Finding the strain along [0001] under uniaxial stress at which Mg4ZnHgAs4 (P3m1) reaches a target extinction coefficient at 589 nm

The task is to tune the strain along [0001] under uniaxial stress for Mg4ZnHgAs4 (P3m1) until its extinction coefficient at 589 nm is 1.34, give or take 0.01. Each run is a TPSS calculation in VASP. Only -4.5, -3, -1.5 and 0 % can be used as settings.

At 0 %, the first run gives 1.55. The first run used the setting at one end of the range, and its value came out too high. Only settings on one side remain, so -3 % is next. It gives 1.40. The last two runs define a straight line. It meets the target at roughly -4.2 %. At -4.5 %, the nearest setting, we get 1.34. That is close enough to 1.34. We stop here.

All runs so far are collected in the table below, in order.

| strain (%) | extinction coefficient at 589 nm |
|---|---|
| 0 | 1.55 |
| -3 | 1.40 |
| -4.5 | 1.34 |